# Picking out one of the films with (110) faces by its ionisation energy

Using CP2K with PBE+D4, I went through 8 films with (110) faces one at a time to find one with an ionisation energy of 6.278 eV, within 0.020 eV. Before these calculations, the structures had been relaxed with PBEsol. Here is the band gap for each candidate, taken from earlier calculations.

```
candidate     crystal structure    film  band gap (eV)
InP(110)            zinc blende  18.7 Å          1.001
InAs(110)           zinc blende  10.8 Å          0.672
ZnCdTe2(110)              I-42d   8.9 Å          1.716
AlSb(110)           zinc blende  17.4 Å          0.657
NaCl(110)             rock salt  21.8 Å          4.362
AlCuTe2(110)              I-42d   8.5 Å          0.856
GaB2As3(110)             Cmc2_1   5.4 Å          0.734
GaP(110)            zinc blende   9.6 Å          0.941
```

Among films with (110) faces, a larger band gap has mostly gone with a higher ionisation energy in earlier results, so the search uses that as a guide. InAs(110) goes first and comes out at 4.833 eV. The result is below the target, so the next candidate should have a larger band gap. NaCl(110) has 4.362 eV and comes out at 6.265 eV. So this crystal is the one, and no further candidates need checking.